We want to find, among 13 crystals of four elements, one with a band gap of 4.88 eV, give or take 0.20 eV. Candidates are calculated one after another with G0W0@HSE06 in VASP 6.6.1. The crystal structures were relaxed beforehand with PBEsol.

For every candidate, the mean atomic mass is known in advance and is listed below.

```
candidate,mean atomic mass (u)
AlGaTl2Se4 (I-42m),103
ZrWMoO8 (Cm),45
Sc2TaNbO8 (Immm),41
Zn2AlAgS4 (I-42m),49
Cs2AgAsCl6 (Fm-3m),66
MgZnGeO4 (Imma),32
HgPbSeS (P3m1),130
SrMnSeO6 (P312),35
MgAlGaO4 (Imma),26
Al2InBN4 (P3m1),29
Mg2ZnHgTe4 (Cm),103
Ba3ZrTi2O9 (P-3m1),50
ZnHgSeS (P3m1),94
```

Earlier results for crystals of four elements show that those with a higher mean atomic mass mostly have a smaller band gap, which guides the choice.

Starting with AlGaTl2Se4, the result is 1.24 eV.

The result is too low. Choosing a lower mean atomic mass, we take MgZnGeO4, whose mean atomic mass is 32 u, and get 4.97 eV.

This is the crystal in question, found after two runs.